We want to find the strain along [0001] under uniaxial stress at which GaAgO2 (R-3m) has a band gap of 0.60 eV, give or take 0.01 eV. To find it, we run PBEsol calculations in VASP. The available settings are limited to -0.8, 0, +0.8 and +1.6 %.

The first calculation is done at +1.6 %. It comes out at 0.56 eV.

The value from the first run, made at one end of the range of settings, is too low. The remaining candidates all lie on one side of it. Taking +0.8 % next, we get 0.60 eV.

The result is close enough to the target, so we are done after two runs.